The question is at which pressure the mean nearest-neighbour distance of NaBrF (I4/mmm) reaches 2.223 Å, within 0.001 Å. Calculations with LDA in VASP answer it. The available runs are limited to 0, 1.5, 3 and 4.5 GPa.

The first setting is 0 GPa. It gives 2.250 Å. The next run uses 3 GPa and gives 2.232 Å. This choice follows from the last result, which was too high, and from the fact that pressure usually brings the atoms closer together. A straight line through the last two runs reaches the target at about 4.5 GPa. The nearest setting available is 4.5 GPa. It gives 2.223 Å. This meets the target of 2.223 Å within the tolerance. The search is complete.